Among 14 crystals that contain oxygen, I'm looking for one whose band gap comes to 3.32 eV, within 0.10 eV. Method: revPBE+D3 in GPAW, one candidate per run. The geometries used here were relaxed with PBE first. Here is the known mean atomic mass for every candidate:

```
candidate  structure  mean atomic mass (u)
Mg3ZnO4         Cmmm                  25.3
Zn2CuO3         P3m1                  40.4
SiGeO4        P2_1/c                  27.5
Mg3ZnO4       P4/mmm                  25.3
ZnIn2O4       spinel                  51.3
Ga2O3           C2/m                  37.5
Mg3ZnO4         C2/m                  25.3
AlGaIn2O6         Cm                  42.2
Mg3ZnO4        Pm-3m                  25.3
GeSnO4          Cmmm                  42.6
SrAgOF        P4/nmm                  57.6
In2O3           C2/m                  55.5
MgZn2O3         P3m1                  33.8
ZnIn4CdO8      F-43m                  54.6
```

For crystals that contain oxygen, previous results show the band gap is mostly smaller where the mean atomic mass is higher. We use this to pick the next candidate.

Candidate 1 is MgZn2O3, with a band gap of 1.32 eV. Too low. Going to a lower mean atomic mass, I picked Mg3ZnO4 (Cmmm) (25.3 u), which gives 3.27 eV. This result fits, so this crystal is the answer and the search ends.